The question is at which strain along [11-20] under uniaxial stress the transverse strain of GaP (wurtzite) reaches -0.21 %, within 0.02 %. I approached it with PBEsol calculations in VASP 6.6.1. The available settings are limited to -1, -0.5, +0.5 and +1 %, so the answer has to be taken from among these.

At +0.5 %, the calculation gives -0.10 %. At this point the result is too high. It is known that a crystal that is stretched in one direction usually shrinks across it, so the search moves to +1 %. This gives -0.22 %. The result is within the tolerance, which ends the search after two runs. For reference, interpolation between the calculated points puts the exact value of -0.21 % at roughly +0.958 %.